We look for the biaxial strain in its plane at which ZrMoS4 (single layer) has a mean nearest-neighbour distance of 2.496 Å, within 0.001 Å, using optB88-vdW in SIESTA 5.4.2. Keep in mind that runs can be done only at 0, +1.2, +2.4 and +3.6 %.

At +1.2 %, the first result is 2.487 Å.

So far the result is too low, and stretching a crystal usually moves its atoms apart. That points to +3.6 % as the next setting. It gives 2.505 Å.

A straight line through the last two runs reaches the target at about +2.4 %. The nearest available setting is +2.4 %, which gives 2.496 Å.

This is within the tolerance, so the search ends here.